### Screening point defects in crystals that contain silicon for a target substitution energy

In this example we search 16 point defects in crystals that contain silicon for one with a substitution energy of 1.545 eV, within 0.100 eV. Each candidate's substitution energy is calculated in turn with PET-OMat-S in UPET 0.3.1. Here is the change in volume per atom of each candidate, as found in earlier calculations.

```
candidate,crystal structure,defect,change in volume (%)
Ge2SiN4,Cc,"In-doped, cell of 28 atoms",3.520
CoCuSi4,R-3m,"As-doped, +4.5% biaxial strain in the (0001) plane, cell of 24 atoms",0.680
ZrPt3Si4,Pm,"As-doped, cell of 32 atoms",1.061
NiSi2,fluorite,"Zr-doped, cell of 24 atoms",5.581
Si2GeN4,Cc,"V-doped, cell of 28 atoms",1.911
Si5GeSn2,Cmm2,"Sb-doped, cell of 32 atoms",2.010
Si3GeC4,P3m1,"As-doped, cell of 32 atoms",4.804
TiSiC2,Cm,"N-doped, cell of 40 atoms",-0.604
CoSi,P2_13,"Zn-doped, cell of 32 atoms",0.765
PtSi,Pnma,"Cu-doped, cell of 32 atoms",-0.539
Ti7Nb3Si6,P-62m,"Hf-doped, cell of 32 atoms",0.813
NiRuSi4,P4/mmm,"Mn-doped, cell of 24 atoms",-1.593
CoNiSi4,R-3m,"In-doped, cell of 24 atoms",3.724
ZrTi3Si4,Cmc2_1,"As-doped, cell of 32 atoms",0.397
Zn2SiO4,I-42d,"B-doped, cell of 42 atoms",-3.959
LaMg4Si3,P4/mmm,"Ge-doped, cell of 32 atoms",0.283
```

For point defects in crystals that contain silicon, earlier results suggest that the substitution energy is mostly higher where the change in volume per atom is larger. This is our guide in choosing the next candidate.

First, As-doped ZrTi3Si4: the calculation gives 0.453 eV.

Since the value is too low, we look for a larger change in volume per atom. V-doped Si2GeN4 has 1.911 %, and its result is 1.496 eV.

This is within the tolerance, so this crystal is the one we were looking for.